We want to find the biaxial strain in the (001) plane at which the minimum direct gap of NbSbO4 (Pna2_1) reaches 2.61 eV, within 0.01 eV. To answer this, we run LDA calculations in SIESTA 5.4.2. The crystal structures were not relaxed with the same method. That step had already been done with r2SCAN. Keep in mind that runs are possible at -1, -0.5, 0, +0.5 and +1 % and at no other settings.

We start with 0 % and obtain 2.71 eV. Since the result is too high and one run does not show which way to move, a second run follows at +1 %. It yields 2.76 eV.

The last step went the wrong way, so we try −0.5 %, on the other side. This gives 2.66 eV. A straight line through the last two runs reaches the target at about −1.25 %. The nearest setting available is −1 %, which gives 2.60 eV. This value is close enough to the target, so the search is finished.